For Hf2TiMoC4 (C2/m), the aim is a density of 10.142 g/cm³ within 0.004 g/cm³. The strain along [010] under uniaxial stress is varied, and each setting is calculated with r2SCAN in VASP. We were able to run the calculations at -1.5, -1, -0.5 and 0 %, and at no other settings.

We begin at 0 %, which yields 10.114 g/cm³. Because stretching a crystal usually lowers its density, a result that is too low tells us which side of the range to try next. We therefore choose -1 % and obtain 10.173 g/cm³. A straight line through the last two runs reaches the target at about -0.47 %. The nearest available setting is -0.5 %, which gives 10.144 g/cm³. The result is close enough to the target of 10.142 g/cm³, and the search stops after three runs.